## The thickness of a film with (110) faces that gives AlCu (P4/mmm) a chosen work function

At what thickness of a film with (110) faces does AlCu (P4/mmm) have a work function of 4.42 eV, within 0.01 eV? PBE runs in GPAW are used to find out. At 4.1, 6.2, 8.2 and 10.3 Å a run is possible, and at no other setting.

A first calculation at 8.2 Å returns 4.44 eV. The value exceeds the target. To find the direction, a second run is made at 4.1 Å. Result: 4.32 eV. With the target bracketed by 4.1 Å and 8.2 Å, 6.2 Å is tried next. Result: 4.42 eV. That is within the tolerance of the target, so the search ends.